Which of 13 crystals that contain bismuth has a maximum zone-centre phonon frequency without LO shift of 643.33 cm⁻¹, within 20.00 cm⁻¹? The maximum zone-centre phonon frequency without LO shift is calculated with PET-OMat-S in UPET 0.3.1, one candidate at a time.

Each candidate's bulk modulus is already known from past calculations. The table gathers them in one place.

```
candidate             bulk modulus (GPa)
Sc2BiP (P6_3/mmc)                   73.2
Rb2Mg2BiSb (P4mm)                   18.4
PtBi4 (P4/nbm)                      65.3
Al2RuBiO6 (R3)                     164.2
Al2In2BiP3 (Amm2)                   55.7
K2BiSbS4 (C2/m)                     38.5
RbBiTe2 (R-3m)                      24.2
NaBi2 (cubic Laves)                 32.0
YPtBi (half-Heusler)                79.3
In2Co3Pd3Bi2 (Pmm2)                 96.8
Li2BiSbO6 (P4/m)                   116.8
AlFe4Pd2Bi (R3m)                   109.7
LiMgBi (P4/nmm)                     35.9
```

The choice of candidates draws on a trend seen in crystals that contain bismuth. There, a higher bulk modulus mostly goes with a higher maximum zone-centre phonon frequency without LO shift.

The search opens with PtBi4. Its maximum zone-centre phonon frequency without LO shift is 99.14 cm⁻¹. This is below the target. A candidate with a higher bulk modulus should help, and Al2RuBiO6 has one, at 164.2 GPa. Its result is 656.44 cm⁻¹. It lies within the tolerance, so this is the crystal that was sought. The search took two runs.